For ZrO2 (fluorite), the pressure yielding a minimum direct gap of 4.97 eV to within 0.01 eV is sought. mBJ calculations with VASP 6.6.1 are used for this purpose. Structural relaxation was performed separately, using PBE, before the properties were computed. The search was confined to the discrete settings 0, 2.5, 5, 7.5 and 10 GPa.

At 0 GPa, a value of 4.88 eV is obtained. The value from the first run at an extreme setting was found to be too low, which left settings on one side only. 2.5 GPa was taken next and gave 4.91 eV. A straight line through the last two runs reaches the target at about 7.5 GPa. The nearest available setting, 7.5 GPa, gives 4.98 eV. This result is within the tolerance, so the search was concluded.

The runs are summarized below in chronological order.

\begin{tabular}{lr}
\hline
pressure (GPa) & minimum direct gap (eV) \\
\hline
0 & 4.88 \\
2.5 & 4.91 \\
7.5 & 4.98 \\
\hline
\end{tabular}